The task is to find the pressure at which K2TeOF4 (Cmcm) has a volume per atom of 13.415 Å³, to within 0.300 Å³. The calculations use PBEsol in CP2K 2026.2. Only the following settings are available for runs: 0, 5, 10 and 20 GPa.

Starting at 0 GPa, we find 18.349 Å³.
Here pressure lowers the volume per atom. With the value so far too high, that places the next run at 10 GPa, and the result there is 14.093 Å³.
The last step went the right way but not far enough, so we go further, to 20 GPa. This gives 12.538 Å³.
No setting meets the target of 13.415 Å³. Its value lies between the results for the neighbouring settings 10 GPa and 20 GPa, but both miss the tolerance. The nearer one is 10 GPa, which gives 14.093 Å³. Interpolating linearly between them, the target would be reached at about 14.4 GPa.